To find which of 10 crystals that contain calcium has a density of states at the Fermi level of 0.087 states/eV per atom within 0.020 states/eV per atom, calculations with PBEsol in VASP were carried out candidate by candidate.

The volume per atom of each candidate, as known from earlier calculations, is listed in the following table.

```
candidate           volume per atom (Å³)
CaCu5 (P6/mmm)                      14.6
CaZrSi2 (Amm2)                      19.5
CaGa2 (R-3m)                        23.8
Ca2TiMnO6 (P4/mmm)                  10.8
Ca2TiNbSe6 (P-3m1)                  23.4
CaZrC4 (P-1)                        12.7
Ca2TiTaO6 (Fm-3m)                   12.0
Ca2TiCrO6 (P4/mmm)                  10.9
Ca2TiMoO6 (P4/mmm)                  11.7
CaLa3In4 (I4mm)                     28.7
```

In the search, use was made of the tendency, seen in earlier results for crystals that contain calcium, of a larger volume per atom to go mostly with a higher density of states at the Fermi level.

1. First, CaGa2 was calculated, yielding a density of states at the Fermi level of 0.654 states/eV per atom.
2. This result is too high, so a candidate with a smaller volume per atom was taken next: Ca2TiMnO6, with a volume per atom of 10.8 Å³. It gave 0.077 states/eV per atom.

The result matches the target of 0.087 states/eV per atom, and the search among the crystals was ended.